For ScAlN2 (P4/mmm), the biaxial strain in the (110) plane was sought at which the calculated density equals 4.23 g/cm³ within 0.01 g/cm³. All runs used PBEsol in Quantum ESPRESSO. Runs are restricted to -1.6, -0.8, 0, +0.8 and +1.6 %.

The search begins at 0 %, where the result is 4.18 g/cm³.

It is known that stretching a crystal usually lowers its density. With the current value too low, -0.8 % is chosen next and yields 4.23 g/cm³. With this value inside the tolerance, the search is complete.